The search is for one of 10 crystals that contain selenium with a minimum direct gap of 1.3 eV, give or take 0.1 eV. Each candidate is calculated in turn with HSE06@PBE in GPAW. The atomic positions and cell shapes come from an earlier relaxation with PBEsol.

To guide the search, the mean atomic mass of each candidate is listed below:

| candidate | mean atomic mass (u) |
|---|---|
| ZnHgTeSe (P2) | 118 |
| AlHSe2 (Pnma) | 46 |
| GeSnSeS (R3m) | 76 |
| KNaSe (Pnma) | 47 |
| Na3AsSe4 (P-42_1c) | 57 |
| CaIn2Se4 (Aem2) | 84 |
| CaZn2SeS2 (Imm2) | 52 |
| Al4TeSeS2 (Pm) | 47 |
| Cd4HgSe5 (I-4) | 105 |
| Ga2Tl2Te3Se (Fmm2) | 126 |

The choice is guided by a pattern seen earlier in crystals that contain selenium. Those whose mean atomic mass is higher mostly have a smaller minimum direct gap. GeSnSeS goes first, and its minimum direct gap comes out at 0.3 eV. The value lies below the target. A crystal with a lower mean atomic mass should help, so KNaSe (47 u) is next, giving 3.1 eV. The linear estimate from the last two results is a mean atomic mass of about 66 u. That makes Na3AsSe4, with 57 u, the nearest remaining match, and it gives 1.3 eV. This crystal fits the target of 1.3 eV, and the search ends here.